## Selecting from single layers by ionisation energy

We look among 10 single layers for one with an ionisation energy of 6.020 eV, within 0.050 eV. The ionisation energy is calculated for one candidate at a time, with LDA in GPAW with local orbitals. Structural relaxation was done separately, with rev-vdW-DF2.

Earlier calculations give the band gap of each candidate:

| candidate | band gap (eV) |
|---|---|
| Sb2Te2Se | 0.6 |
| Ge4TeSeS2 | 1.1 |
| WMoTe2Se2 | 1.3 |
| Al2InTlBr8 | 2.3 |
| BP | 0.9 |
| BSb | 0.4 |
| MnZnBr4 | 1.4 |
| Pb2TeSe | 0.9 |
| WS2 | 1.9 |
| Sc2Ge2S5 | 1.0 |

The choice follows a trend from earlier results for single layers: where the band gap is larger, the ionisation energy is mostly higher. A first calculation, for BP, gives 5.231 eV. Below the target, the search moves to a larger band gap and takes MnZnBr4 (1.4 eV). This gives 5.962 eV. Since the value is too low, we try WS2. Its band gap of 1.9 eV is larger. The result is 5.951 eV. Against expectation, WS2 moved the result away from the target. Band gap is only part of the picture. The search continues. Since the value is too low, we try Al2InTlBr8. Its band gap of 2.3 eV is larger. The result is 6.003 eV. The result is close enough to 6.020 eV, so this is the crystal looked for.